The question for MgSe (zinc blende) is which share of Mg replaced by Be gives a volume per atom of 17.8 Å³ within 0.4 Å³. Runs with PET-OMAD-S in UPET settle it. Calculations can be done at 0, 25, 50, 75 and 100 % only, which sets the resolution of the answer.

We start at 100 % and obtain 16.9 Å³. Run one was made at the edge of the available settings. Its value was too low, which leaves settings on one side only. Setting 75 % comes next and gives 19.1 Å³. No setting meets the tolerance. The target of 17.8 Å³ lies between the results for 75 % and 100 %, which are neighbouring settings, but neither is close enough. The nearer one is 100 %, with 16.9 Å³. A straight line between the two results reaches the target at about 90 %.